# Pressure required for a given lattice parameter a of Al2Cu (antifluorite)

This section determines the pressure required for Al2Cu (antifluorite) to reach a lattice parameter a of 5.61 Å within 0.01 Å. All runs were performed in GPAW at the PBEsol level. The runs are restricted to the settings 0, 5, 10 and 20 GPa.

At 0 GPa, the first calculation yielded 5.74 Å. Because pressure usually shortens the lattice parameters, a result that is too high indicates on which side the next setting lies. 5 GPa was therefore run, giving 5.66 Å. A straight line through the last two runs reaches the target at about 8.1 GPa. The nearest available setting, 10 GPa, gave 5.59 Å. Between 5 GPa and 10 GPa, two adjacent settings, the target of 5.61 Å is crossed, but neither result is close enough to it. The nearest value is 5.59 Å, for 10 GPa. By linear interpolation, the target would be reached at about 8.6 GPa.

The runs are summarised below in chronological order.

```
pressure (GPa)  a (Å)
0                5.74
5                5.66
10               5.59
```